Using PET-MAD-S 1.6+D3(BJ) in UPET, we search for the biaxial strain in the (100) plane that brings the volume per atom of Ba3ZrTi2O9 (Amm2) to 13.617 Å³, accepting any result within 0.030 Å³. Only the settings 0, +1, +2 and +3 % are available for runs.

At +1 %, the starting point, the result is 13.798 Å³. Our current value was too high. Physics helps here: stretching a crystal usually gives it more volume. That fixes the side of the next setting, 0 %, and the run there gave 13.607 Å³. That result falls inside the tolerance, and the search ends after two runs.